### Search among crystals with the zinc-blende structure for a set band gap

Among 13 crystals with the zinc-blende structure, we look for a band gap of 1.8 eV within 0.1 eV, calculating one candidate after another with LDA in Elk. The crystal structures had been relaxed with PBEsol before these calculations.

For every candidate, the mean atomic mass is known beforehand and given below.

```json
[
  {"candidate": "TaN", "mean atomic mass (u)": 97.5},
  {"candidate": "CdO", "mean atomic mass (u)": 64.2},
  {"candidate": "GaSb", "mean atomic mass (u)": 95.7},
  {"candidate": "GaN", "mean atomic mass (u)": 41.9},
  {"candidate": "GeSn", "mean atomic mass (u)": 95.7},
  {"candidate": "AlN", "mean atomic mass (u)": 20.5},
  {"candidate": "YP", "mean atomic mass (u)": 59.9},
  {"candidate": "ZnO", "mean atomic mass (u)": 40.7},
  {"candidate": "AlSb", "mean atomic mass (u)": 74.4},
  {"candidate": "NbN", "mean atomic mass (u)": 53.5},
  {"candidate": "HfC", "mean atomic mass (u)": 95.3},
  {"candidate": "HgO", "mean atomic mass (u)": 108.3},
  {"candidate": "MgO", "mean atomic mass (u)": 20.2}
]
```

The choice is guided by earlier results for crystals with the zinc-blende structure: where the mean atomic mass is higher, the band gap is mostly smaller. First, AlSb: the result is 1.2 eV. The result falls short of the target. We move to a lower mean atomic mass and take YP (59.9 u), which yields 1.5 eV. A linear estimate from the last two results gives a mean atomic mass of about 45.4 u. The closest remaining candidate is GaN, at 41.9 u, which yields 1.8 eV. The result is close enough to 1.8 eV, and this crystal completes the search.